Using HSE03 in the unnamed code, we search for the pressure that gives Na8Ti3SnO12 (C2) a minimum direct gap of 4.55 eV, within 0.01 eV. The crystal structures had been relaxed with PBEsol before these calculations. The choice is limited to 0, 2, 4 and 8 GPa, because runs were possible only at these settings.

We start at 0 GPa, which gives 4.42 eV.

With the first run at the limit of the range and its value too low, only the settings on the far side were left to try. 4 GPa came next and gave 4.55 eV. The result lies close enough to 4.55 eV to count as a match, and the search stopped here.